A search among crystals of four elements for a given minimum direct gap: progress report

Which of the 13 crystals of four elements reaches a minimum direct gap of 3.6 eV, within 0.1 eV? We answer this by calculating candidates one at a time with r2SCAN+D4 in the unnamed code. For each candidate, the mean nearest-neighbour distance is known from previous calculations, as listed below.

| candidate | mean nearest-neighbour distance (Å) |
|---|---|
| CuBC4N4 (P-43m) | 1.271 |
| InGaZnO4 (Imma) | 2.014 |
| Al4CN2O (I-42m) | 1.902 |
| Ba4Cu2Se3O3 (Cm) | 2.338 |
| Al2GaSbAs2 (P3m1) | 2.482 |
| Ga4CN2O (I-42m) | 1.946 |
| Zn2GaAgSe4 (I-42m) | 2.445 |
| Mg2AlInO5 (P6_3/mmc) | 1.937 |
| GaBPN (P-6m2) | 1.839 |
| GaInCdO4 (Imma) | 2.050 |
| Zn2Cd2SeS3 (R3m) | 2.425 |
| AlInCd2O5 (P6_3/mmc) | 2.037 |
| AlGa3As2P2 (Cm) | 2.378 |

For crystals of four elements, previous results suggest that the mean nearest-neighbour distance and the minimum direct gap tend to move in opposite directions: a larger mean nearest-neighbour distance mostly means a smaller minimum direct gap. The search makes use of this.

We started with Ga4CN2O, which gives 2.1 eV.

This falls short of the target. A candidate with a smaller mean nearest-neighbour distance is needed, and CuBC4N4, with a mean nearest-neighbour distance of 1.271 Å, gives 3.6 eV.

This crystal is the one we were looking for, so the search stops here.